**Finding the biaxial strain in the (0001) plane that gives MoP (WC type) the wanted volume per atom**

Here's the question: at which biaxial strain in the (0001) plane does the volume per atom of MoP (WC type) reach 14.745 Å³, to within 0.040 Å³? We answer it with PET-OMat-S calculations in UPET. Here the choice is fixed in advance: a run is possible at -1.2, 0, +1.2 and +2.4 % and at no other setting.

We start at 0 % and get 14.493 Å³.
Here is the reasoning. The value is too low, and stretching a crystal usually gives it more volume. Following that, we pick +1.2 % and get 14.751 Å³.
Close enough to 14.745 Å³, and the search ends after two runs.
If we interpolate between the runs, we'd hit exactly 14.745 Å³ at roughly +1.17 %.